At which pressure does the density of KAuSeO6 (P312) reach 5.89 g/cm³, within 0.05 g/cm³? PBE calculations in VASP 6.6.1 answer this. The set of possible settings consists of 0, 4, 8 and 12 GPa and nothing in between.

We begin with 8 GPa. The result is 5.62 g/cm³. The current result is too low. We use the fact that pressure raises the density and choose 12 GPa as the next setting. This run gives 5.88 g/cm³. This matches the target 5.89 g/cm³ within the tolerance, so no further run is needed. The search uses two runs.